Among 11 crystals that contain cobalt, we seek one with a density of states near the Fermi level of 0.78 states/eV per atom ± 0.04 states/eV per atom, computing candidates in turn with RPBE using Quantum ESPRESSO 7.5. The underlying crystal structures were obtained by relaxation with PBEsol. For guidance, the mean atomic mass of each candidate is listed:

```
candidate           mean atomic mass (u)
La2TiCoO6 (P4/mmm)                 48.06
CoNiCu2 (P4mm)                     61.18
CoNiPtSi6 (P3m1)                   53.47
Co3MoGe4 (R3)                      70.41
Co2NiPbO4 (P2/m)                   55.97
Co3Au3Ru2 (P4mm)                  121.23
FeCoPd (P3m1)                      73.73
ZrCo2NiGe4 (Pm)                    69.79
In2Co3S2 (R-3m)                    67.22
MnAlCoNi (P4mm)                    49.89
YCo5 (P6/mmm)                      63.93
```

For crystals that contain cobalt, earlier results link a higher mean atomic mass mostly to a higher density of states near the Fermi level. This guides the selection.

1. For FeCoPd, the first candidate, the density of states near the Fermi level is 1.17 states/eV per atom.
2. Too high. A lower mean atomic mass is needed, so Co2NiPbO4 (mean atomic mass 55.97 u) is calculated, giving 0.32 states/eV per atom.
3. The linear estimate is a mean atomic mass of about 65.58 u. In2Co3S2, whose mean atomic mass is 67.22 u, comes nearest and gives 0.70 states/eV per atom.
4. Joining the last two results by a straight line gives a mean atomic mass of about 69.59 u for the target. ZrCo2NiGe4, with 69.79 u, is nearest and gives 0.53 states/eV per atom.
5. Contrary to the rule of thumb, ZrCo2NiGe4 moved the result away from the target. The mean atomic mass alone does not decide, and the search goes on. To raise the result, the next candidate has a higher mean atomic mass: Co3MoGe4 at 70.41 u, yielding 0.81 states/eV per atom.

With this result, the crystal matching 0.78 states/eV per atom is found.